For Ba3Al2Si2 (Immm) I look for the biaxial strain in the (001) plane that brings the volume per atom to 30.01 Å³ within 0.04 Å³. The runs are PBEsol calculations done in GPAW 26.7.0. For this question I am restricted to runs at -1, -0.5, 0, +0.5 and +1 %.

I start at 0 % and obtain 30.42 Å³. Because stretching a crystal usually gives it more volume, a value that is too high tells me which side to search. I choose -0.5 % and obtain 30.21 Å³.

From the last two runs, a straight line points to about -0.98 %. At -1 %, the nearest available setting, the result is 30.01 Å³. The result falls inside the tolerance, and I stop the search at this point.